For YTiGe (P4/nmm), the aim is to find the biaxial strain in the (001) plane at which the in-plane stress comes to −2.0 GPa within 0.4 GPa. Calculations with MACE-MPA-0, carried out in MACE 0.3.16, settle the matter. It should be kept in mind that the available settings are restricted to -2.4, -1.2, +1.2 and +2.4 %, and no calculation can be performed between or beyond them.

A first calculation at −2.4 % yields −4.3 GPa. It is known that more stretching needs more tensile stress. With the current value too low, this fixes the side on which the search must continue, and the run with −1.2 % returned −2.2 GPa. The value is within the tolerance, so the search stops at this point.